Here the task is to tune the share of Te replaced by Se until the volume per atom of CdTe (zinc blende) is 34.7 Å³, within 0.3 Å³. The runs are done with PBE in VASP. The settings you can choose from are 0, 25, 50, 75 and 100 %, and nothing in between can be run.

Starting at 100 %, we obtain 29.8 Å³. With 50 %, the next run gives 32.9 Å³. This is the only direction left, because the first run used the last setting at one end of the range and its value was too low. From a straight line through the last two points, the target should lie near 21 %. The closest setting we can use is 25 %, and there the result is 34.6 Å³. The result is within the tolerance, and the search is finished after three runs.